# Search over strain along [110] under uniaxial stress for a target minimum direct gap of CdF2 (fluorite)

For CdF2 (fluorite), the strain along [110] under uniaxial stress is varied until the minimum direct gap comes to 3.257 eV, within 0.005 eV. The calculations use PBEsol in Quantum ESPRESSO 7.5. Calculations are limited to -4.5, -3, -1.5 and 0 %.

Starting at 0 % gives 3.354 eV. Because the first run sat at the edge of the range and its value was too high, the search can only move in one direction. −3 % is next and yields 3.286 eV.

A straight line through the last two runs reaches the target at about −4.3 %. The nearest available setting is −4.5 %, which gives 3.254 eV. This is within the tolerance, and the search ends after three runs.